This study addressed the strain along [110] under uniaxial stress required for a minimum optical phonon frequency of 895.1 cm⁻¹ in SiC (zinc blende), within 2.0 cm⁻¹. The minimum optical phonon frequency was calculated with Vashishta using LAMMPS. Only the settings -3, -1.5, +1.5 and +3 % were available for the calculations.

The search began at −3 %, which gave 900.6 cm⁻¹.

An extreme setting was used first, and its result was too high. This left settings on one side only. Of these, −1.5 % was calculated next, with a result of 896.3 cm⁻¹.

This value fell within the tolerance, so the search was concluded after two runs.